### Determination of the biaxial strain in the (0001) plane at which CaZn2P2 (P-3m1) attains a prescribed strain normal to the plane

At which biaxial strain in the (0001) plane does the strain normal to the plane of CaZn2P2 (P-3m1) come to 1.479 %, within 0.200 %? Calculations with PET-OMat-S, carried out in UPET 0.3.1, are used to answer this. The settings for which runs can be made are limited to -3, -1.5, +1.5 and +3 %. Values between or beyond these cannot be calculated.

At +1.5 %, the first calculation yields -0.786 %. The result so far is too low, and since a crystal that is stretched in a plane usually gets thinner across it, the setting -1.5 % is the appropriate next step. It gives 0.950 %. A linear estimate from the last two results places the target at about -2.4 %. The closest setting available, -3 %, gives 1.766 %. Since -3 % and -1.5 % are adjacent settings whose results enclose the target of 1.479 %, and neither lies within the tolerance, no suitable setting exists. The best available is -3 %, giving 1.766 %. A linear estimate between the two results puts the target at about -2.5 %.